The question is which of 13 crystals of space group Pmn2_1 has a mean nearest-neighbour distance of 1.82 Å, to within 0.03 Å. To answer it, we calculate the mean nearest-neighbour distance candidate by candidate, using PET-OMAD-S in UPET 0.3.1.

The mean atomic mass is already known for every candidate. Here it is:

```
candidate  mean atomic mass (u)
ZrPtSi2                    85.6
YTaO4                      55.6
SiGe7                      67.1
Ga2AsP                     61.3
TiWO5                      44.5
ZrPdSi2                    63.5
CuAg2Sn                    99.5
LiCuI2                     81.1
HfMoO5                     50.6
CdAg2GeS4                  66.1
Li3BiO4                    36.7
ZrNiSi2                    51.5
SiGeO4                     27.5
```

Earlier results tell us something useful about crystals of space group Pmn2_1: when the mean atomic mass is higher, the mean nearest-neighbour distance is mostly larger as well. This guides which candidate we pick.

1. We start with ZrPdSi2. Its mean nearest-neighbour distance comes out as 2.56 Å.
2. That is too high, so next we try a crystal with a lower mean atomic mass: SiGeO4, whose mean atomic mass is 27.5 u. It gives 1.81 Å.

So this is the crystal we were looking for, and the search stops here after two runs.